At which pressure the mean nearest-neighbour distance of Ti2Mo2CN (I-4m2) reaches 2.0083 Å, within 0.0010 Å, is determined below by a series of r2SCAN calculations in GPAW 26.7.0. The available runs are restricted to the settings 0, 3, 6 and 12 GPa.

The search starts at 3 GPa, where the result is 2.0139 Å.

As the current value is too high and pressure usually brings the atoms closer together, the search moves to 6 GPa. The result there is 2.0089 Å.

This meets the target within the tolerance, and the search is concluded.